Searching crystals of space group Pm-3m for a given longitudinal speed of sound

The task is to find a crystal with a longitudinal speed of sound of 3.78 km/s, within 0.20 km/s, among 10 crystals of space group Pm-3m. Each candidate is calculated separately with PBEsol in VASP 6.6.1. The candidates and their known mean atomic masses appear in the table.

| candidate | mean atomic mass (u) |
|---|---|
| Sr3CdF8 | 43.94 |
| SrPb3S4 | 104.68 |
| Sc3AlN | 35.17 |
| LiAg3Br4 | 81.27 |
| CaMg3O4 | 22.12 |
| La3YS4 | 79.23 |
| YPb3S4 | 104.84 |
| Sc4BiSb3 | 94.26 |
| Ta3InC | 133.94 |
| Ge | 72.63 |

Among crystals of space group Pm-3m, a higher mean atomic mass has in earlier results mostly gone together with a lower longitudinal speed of sound. The search draws on this tendency. We begin with La3YS4, which gives 5.21 km/s. This is too high, so a crystal with a higher mean atomic mass comes next. It is SrPb3S4, with a mean atomic mass of 104.68 u, and it gives 3.87 km/s. The result falls within the tolerance around the target. This crystal is therefore the one looked for, found after two runs.